## Tuning the volume per atom of GaIn2N3 (P-3m1) by biaxial strain in the (0001) plane

This entry seeks the biaxial strain in the (0001) plane at which GaIn2N3 (P-3m1) has a volume per atom of 11.881 Å³. A deviation of 0.040 Å³ is accepted. The runs use PET-OMat-S+D3(BJ) in UPET 0.3.1. Each run must use one of the settings -2, -1, 0, +1 and +2 %.

At 0 % the result is 11.679 Å³.

The result up to now is too low. The relevant fact is that stretching a crystal usually gives it more volume. This points toward +1 %. At +1 % the value is 11.860 Å³. This lies within the tolerance, and the search ends.